This section searches for the biaxial strain in the (0001) plane that brings the band gap of AlBP2 (P3m1) to 0.50 eV, within 0.02 eV. All runs use PBE in CP2K. We first relax all structures with r2SCAN and then carry out the calculations on them. For this question, the available settings are -2, -1, 0, +1 and +2 %, and we cannot compute any values in between.

At 0 %, our first run yields 0.59 eV. Because the result is too high and one run gives no direction, we add a run at −2 %, which yields 0.35 eV. From a linear estimate based on the last two runs, we expect the target near −0.7 %. We run at −1 %, the closest available setting, and obtain 0.50 eV. Since the value is within the tolerance, the search ends.